Adjusting share of Li replaced by Na to reach a chosen Poisson's ratio in LiH (rock salt)

For LiH (rock salt), the Poisson's ratio depends on the share of Li replaced by Na. Runs with PBEsol in VASP find the share of Li replaced by Na that gives 0.115, within 0.005. Runs are possible only at 0, 25, 75 and 100 %.

Run 1 is at 100 %. It gives 0.170. The value from the first run is too high. That run used an extreme setting, so only one direction is left. We take 75 % next. The result is 0.160. The direction was right. The next run is at 25 %, further along. Result: 0.117. The setting 25 % gives 0.117, which meets the target. The search used three runs.